## Share of Lu replaced by La required for a specified maximum zone-centre vibration frequency in LuN (rock salt)

This memo records a search for the share of Lu replaced by La at which LuN (rock salt) has a maximum zone-centre vibration frequency of 494.5 cm⁻¹, within 8.0 cm⁻¹, using LDA in VASP. Only the settings 0, 25, 50, 75 and 100 % can be run.

At 100 %, the first result is 200.4 cm⁻¹.
Result of the first run, made at an extreme setting: too low. This leaves settings on one side only. 75 % is run next and gives 290.8 cm⁻¹.
The last two runs, joined by a straight line, give an estimate of about 19 %. The next run is at 25 %, the nearest setting available, and gives 474.8 cm⁻¹.
Continuing in the same direction, the run at 0 % gives 495.2 cm⁻¹.
The result meets the target of 494.5 cm⁻¹ within tolerance. The search ends after four runs.
Interpolating between the runs places the exact value of 494.5 cm⁻¹ near 0.9 %.

For reference, the runs described above are tabulated here in chronological order.

| share replaced (%) | max. vibration at Γ (cm⁻¹) |
|---|---|
| 100 | 200.4 |
| 75 | 290.8 |
| 25 | 474.8 |
| 0 | 495.2 |